This search covers 10 crystals of space group I-4. The target is a band gap of 7.16 eV, within 0.30 eV, and each candidate gets its own rSCAN run in VASP. Earlier calculations provide the following values of volume per atom for the candidates.

```
candidate  volume per atom (Å³)
Ge5SnPb4                   31.6
SiGeO4                     15.4
BSbO4                      13.1
TiSiO4                     20.5
BAsO4                      11.4
SiPbO4                     17.8
BPO4                       10.5
BNO4                        8.0
CaMgPb2P4                  28.6
Si4Ge5Sn                   22.7
```

We use a trend from earlier results for crystals of space group I-4: where the volume per atom is larger, the band gap is mostly smaller. The first candidate is TiSiO4. Its band gap comes out as 4.49 eV. That falls short. A smaller volume per atom should help, so we take BAsO4 with 11.4 Å³. It yields 5.36 eV. Since the result is too low, the next candidate has a smaller volume per atom: BNO4, at 8.0 Å³, giving 7.14 eV. This crystal is the one we were looking for.